**Solving for the share of Y replaced by Hf at which YB2 (P6/mmm) reaches a target Grüneisen parameter**

Task: find the share of Y replaced by Hf that brings the Grüneisen parameter of YB2 (P6/mmm) to 1.20. The result may deviate by 0.01. We compute with PBEsol in VASP. The search is limited to the settings 0, 33.3, 66.7 and 100 %.

We start at 33.3 %. The result is 1.31. The value is too high. With one run, the direction is unclear. We add a run at 0 %, with result 1.20. This matches the target of 1.20 within the tolerance. The search ends after two runs.